This section determines the biaxial strain in the (100) plane at which LiNiP2O7 (C2) attains a volume per atom of 9.94 Å³, within 0.02 Å³, using r2SCAN calculations carried out in the unnamed plane-wave code. Calculations are available at -1.6, -0.8, 0, +0.8 and +1.6 % and at no other settings.

At 0 %, the starting point, the result is 10.04 Å³.

It is known that stretching a crystal usually gives it more volume. Given a value that is too high, the search turns to −0.8 %, where the result is 9.93 Å³. Here the result agrees with the target of 9.94 Å³ to within the tolerance, and the search closes after two runs.